## Pressure as a means of setting the volume per atom of CaSnO3 (R3m)

The aim here is to find the pressure for which CaSnO3 (R3m) has a volume per atom of 12.108 Å³, within 0.060 Å³, using PBEsol calculations in VASP 6.6.1. Runs are limited to 0, 4, 8 and 16 GPa, and no intermediate settings are available.

The first run, at 8 GPa, gives 12.649 Å³.

So far the value is too high. It is known that pressure lowers the volume per atom. The search therefore moves to 16 GPa, which gives 12.137 Å³.

The result is within the tolerance of the target value, so no further runs are needed.